Finding the pressure at which MgPbS2 (R3m) reaches a set band gap

I want the pressure at which MgPbS2 (R3m) has a band gap of 0.74 eV, to within 0.02 eV. The runs are LDA calculations in VASP. I can only run the calculations at 0, 2, 4, 6 and 8 GPa.

The first setting I try is 0 GPa. Result: 1.05 eV.

With the first run at an end of the range and its value too high, only settings on one side remain. I tried 2 GPa and got 0.94 eV.

From a straight line through the last two runs the target should lie at about 5.6 GPa. At 6 GPa, the closest I can use, I get 0.74 eV.

The result matches the target of 0.74 eV closely enough, so I end the search.